## Finding a crystal with a target surface energy among films with (11-20) faces

The task: among 12 films with (11-20) faces, find one with a surface energy of 0.418 J/m², within 0.050 J/m². Each candidate takes a PET-OMat-S+D3(BJ) calculation in UPET 0.3.1, run one after another.

Here is the mean nearest-neighbour distance of each candidate, as found in earlier calculations.

| candidate | crystal structure | film | mean nearest-neighbour distance (Å) |
|---|---|---|---|
| ZrRuN2(11-20) | R-3m | 8.3 Å | 2.14 |
| ZnSe(11-20) | wurtzite | 8.1 Å | 2.41 |
| ZnCdSe2(11-20) | R3m | 8.4 Å | 2.48 |
| Al2InP3(11-20) | P3m1 | 8.0 Å | 2.37 |
| GaInAsP(11-20) | R3m | 4.1 Å | 2.40 |
| GaAlP2(11-20) | R3m | 7.8 Å | 2.34 |
| Na2PdC2(11-20) | P-3m1 | 6.7 Å | 1.90 |
| GaInN2(11-20) | R3m | 8.5 Å | 1.97 |
| La2ZnP2Te(11-20) | P-6m2 | 4.6 Å | 2.54 |
| In3As2P(11-20) | P3m1 | 4.3 Å | 2.57 |
| AlGaCu2O4(11-20) | P-3m1 | 7.4 Å | 1.85 |
| Cd3TeSeS(11-20) | P3m1 | 6.5 Å | 2.60 |

Earlier results for films with (11-20) faces show that those with a larger mean nearest-neighbour distance mostly have a lower surface energy. We use this to guide the choice.

Starting with GaInAsP(11-20), we get a surface energy of 0.670 J/m².

To come down, we choose ZnCdSe2(11-20), whose mean nearest-neighbour distance is larger, at 2.48 Å. Its result is 0.441 J/m².

So this is the crystal we wanted, found after two runs.